**Searching over the biaxial strain in the (0001) plane for a wanted mean nearest-neighbour distance of LiMg7 (P-6m2)**

At which biaxial strain in the (0001) plane does the mean nearest-neighbour distance of LiMg7 (P-6m2) reach 3.1048 Å? We allow a tolerance of 0.0005 Å and find the answer with PBEsol calculations in VASP. To answer this, we work with a short list of settings: -1.5, -1, -0.5 and 0 %. No other settings can be used for the runs.

To start, we run the calculation at 0 %. It gives 3.1151 Å. Let us use what we know from physics. The current value is too high, and stretching a crystal usually moves its atoms apart. That points us toward -0.5 %, and the calculation gives 3.1148 Å. That step helped, but the target is still ahead. We continue in the same direction to -1 %, which gives 3.1122 Å. We moved in the right direction, but not far enough. So we go on to -1.5 % and get 3.1050 Å. Because this is within the tolerance, the search is finished after four runs.